At which shear strain between [001] and [100] does the mean nearest-neighbour distance of Al3Cu2Pt (P4/mmm) come to 2.586 Å, within 0.002 Å? Calculations with MACE-MPA-0 in MACE answer this. Runs are available only at the following settings: 0, +1.12, +2.25 and +3.38 %.

The first calculation is done at 0 % and comes out at 2.611 Å. Since the first value, taken at one end of the available settings, was too high, the remaining candidates all lie on a single side. Next comes +1.12 %, and it gives 2.601 Å. The direction was right, but the step was too small. At +3.38 %, further along, the result is 2.582 Å. The target sits between what +1.12 % and +3.38 % give, so the run at +2.25 % comes next and yields 2.592 Å. Between +2.25 % and +3.38 % there is no available setting, and neither of them comes within the tolerance of the target. The target, 2.586 Å, still lies between their two results. The closer of the pair is +3.38 %, at 2.582 Å, and a straight-line estimate places the target at about +2.9 %.